**Searching among crystals of space group I-4m2 for a given effective hole mass**

Our goal is a crystal with an effective hole mass of 0.9 mₑ, within 0.1 mₑ, among 10 crystals of space group I-4m2. With PBEsol in the unnamed code, we calculate one candidate at a time until we find one.

Before starting, we gather the minimum direct gap of each candidate from earlier calculations in the following table.

\begin{tabular}{lr}
\hline
candidate & minimum direct gap (eV) \\
\hline
Al2CuAsTe2 & 0.83 \\
Mg2Zn2CdSe5 & 1.36 \\
Al2CuAsS2 & 0.87 \\
Li2YInO4 & 3.00 \\
Y2AlGa2N5 & 1.29 \\
Zn3Te2Se & 1.03 \\
Li2ScInO4 & 3.36 \\
Al2CuAsSe2 & 0.68 \\
Zn5Se2S3 & 1.62 \\
ZnCd4Te4Se & 0.59 \\
\hline
\end{tabular}

We can guide the search with a trend seen in earlier results for crystals of space group I-4m2: where the minimum direct gap is larger, the effective hole mass is mostly larger as well.

Our first choice is Al2CuAsSe2. Its effective hole mass is 0.3 mₑ. Since we are below the target, the next candidate should have a larger minimum direct gap. We choose Mg2Zn2CdSe5, whose minimum direct gap is 1.36 eV, and get 0.3 mₑ. Too low. A crystal with a larger minimum direct gap should bring us closer, so we try Zn5Se2S3 with 1.62 eV, which gives 0.3 mₑ. Because the value is below the target, we look for a larger minimum direct gap and take Li2YInO4 (3.00 eV). Its result is 0.9 mₑ. The search among the crystals is complete, since this one meets the target of 0.9 mₑ.